Aim: find the biaxial strain in the (001) plane at which Zn2SiGeN4 (P2_1) has a minimum direct gap of 2.66 eV, within 0.04 eV. Calculations with vdW-DF-cx in SIESTA 5.4.2. The crystal structures were relaxed beforehand with PBEsol. Available settings for the runs: -3, -1.5, 0, +1.5 and +3 %. No other values can be run.

At 0 % the first run gives 2.88 eV. Too high. One run does not show which way to go, so a second run at +1.5 %: 2.67 eV. The target was 2.66 eV, and this result is within tolerance. Done.